## Screening crystals that contain molybdenum for a target Debye temperature

The task is to find, among 16 crystals that contain molybdenum, a crystal whose Debye temperature is 361.5 K to within 9.0 K. Each candidate is calculated in turn with MACE-MPA-0, using MACE. The following table shows the known mean atomic mass of all candidates.

| candidate | structure | mean atomic mass (u) |
|---|---|---|
| CoNiMoSi6 | Imm2 | 42.5 |
| CoMoGe | P-62m | 75.8 |
| AlPt2Mo | Pmm2 | 128.3 |
| TiCo3Ru3Mo | P-4m2 | 78.0 |
| Li5MoAs2N | P4/mmm | 32.7 |
| TaPt2Mo | Pmm2 | 166.8 |
| Mo3B | Cmcm | 74.7 |
| NbMo2 | Fmmm | 94.9 |
| Ta2Co11NiMo2 | Amm2 | 78.8 |
| CrMoN2 | R-3m | 44.0 |
| Nb2WMo2 | I4/mmm | 112.3 |
| FeMo | CsCl type | 75.9 |
| ZrHfMoN3 | I4mm | 67.9 |
| NbAlMo | P3m1 | 71.9 |
| YTaWMo3 | R3m | 123.6 |
| TaNb2Co8Mo | P-4m2 | 77.8 |

Earlier results for crystals that contain molybdenum show that those with a higher mean atomic mass mostly have a lower Debye temperature, and we use this to guide the choice of candidates.

We start with Ta2Co11NiMo2, whose Debye temperature comes out as 451.9 K. Since we are above the target, the next candidate should have a higher mean atomic mass. We choose YTaWMo3, whose mean atomic mass is 123.6 u, and get 284.1 K. A straight line through the last two results puts the target at a mean atomic mass of about 102.9 u. Nearest remaining: NbMo2 (94.9 u), which gives 401.3 K. A straight line through the last two results puts the target at a mean atomic mass of about 104.6 u. Of the candidates left, Nb2WMo2 is closest, at 112.3 u. It gives 364.2 K. The search among the crystals is complete, since this one meets the target of 361.5 K.